Tuning the mean nearest-neighbour distance of CdGeSb2Te5 (P3m1) by varying the biaxial strain in the (0001) plane

This section finds the biaxial strain in the (0001) plane that gives CdGeSb2Te5 (P3m1) a mean nearest-neighbour distance of 3.0265 Å, within 0.0020 Å. All runs used rev-vdW-DF2 as implemented in VASP. Only -2, -1, 0, +1 and +2 % are available as settings for the runs.

The run at 0 % gives 3.0156 Å.
The current result is too low. Because stretching a crystal usually moves its atoms apart, the search moved to +2 %, which gave 3.0357 Å.
From a straight line through the last two results, the target lies at about +1.1 %. At +1 %, the closest setting, the value is 3.0258 Å.
The target was 3.0265 Å, and this result is within the tolerance. The search ended after three runs.